The target is a net spin moment per atom of 0.17 μB ± 0.01 μB for VO2 (rutile). The share of V replaced by Sn is varied, and each setting is evaluated with AM05 in SIESTA. No settings other than 0, 25, 50 and 75 % are accessible in the calculations.

The first setting tested was 75 %, giving 0.08 μB. A value that was too low was obtained with the first run, which used an extreme setting. Settings on one side only are left to be tried. 25 % was run next and yielded 0.25 μB.

From a straight line through the last two points, the target is expected at approximately 49 %, so the nearest available setting, 50 %, was used next, giving 0.17 μB. With this result inside the tolerance, the search was concluded after three runs.

All runs described above are listed in the following table in the order in which they were carried out.

```
share replaced (%)  net moment per atom (μB)
75                                      0.08
25                                      0.25
50                                      0.17
```